## Finding the pressure that gives Na2CuCl3 (P-3m1) the wanted lattice parameter a

What we want is the pressure at which Na2CuCl3 (P-3m1) has a lattice parameter a of 3.587 Å, give or take 0.010 Å. To find it, we run PBEsol calculations in VASP 6.6.1. The runs available to us cover 0, 3, 6 and 12 GPa, and nothing in between.

Our first run is at 0 GPa, and it returns 3.812 Å. With the value too high, and given that pressure usually shortens the lattice parameters, the next setting to try is 6 GPa. It gives 3.673 Å. Drawing a straight line through these two points, the target falls at roughly 9.7 GPa. We go to 12 GPa, the closest setting we can use, and get 3.588 Å. That is within the tolerance, so we stop.

Now lining up the runs in the order they were made gives the following table.

\begin{tabular}{lr}
\hline
pressure (GPa) & a (Å) \\
\hline
0 & 3.812 \\
6 & 3.673 \\
12 & 3.588 \\
\hline
\end{tabular}